For Zr3ZnCu2 (Fd-3m), the question is which pressure brings the density to 7.85 g/cm³, within 0.03 g/cm³. This is answered by calculations with PBEsol in Quantum ESPRESSO. Runs are limited to 0, 3, 6 and 9 GPa, and no intermediate settings are available.

A first calculation is made at 0 GPa and gives 7.67 g/cm³. Physically, pressure raises the density. As the value so far is too low, the next run was made with 6 GPa, which yields 8.00 g/cm³. From the last two runs, a linear estimate puts the target at roughly 3.3 GPa. The run at 3 GPa, the nearest available setting, gives 7.84 g/cm³. The target value is thus reached within the tolerance, and the search ends at this point.